This section determines the pressure at which the density of Mo5Si3 (I4/mcm) equals 8.44 g/cm³ to within 0.02 g/cm³, using PBEsol calculations in the unnamed plane-wave code. Calculations can be carried out only at -2, -1, 0, 0.3, 0.7, 1.5, 3, 5, 7.5 and 10 GPa.

The search begins at 0 GPa, where the value is 8.34 g/cm³. The current value is too low. It is known that pressure raises the density. The search therefore moves to 0.7 GPa, which yields 8.36 g/cm³. A straight line through the last two runs reaches the target at about 3.50 GPa. The nearest available setting, 3 GPa, gives 8.43 g/cm³. Since this is within the tolerance, the search terminates here, having required three runs.

The following table collects all runs described above, in chronological order.

```
pressure (GPa)	density (g/cm³)
0	8.34
0.7	8.36
3	8.43
```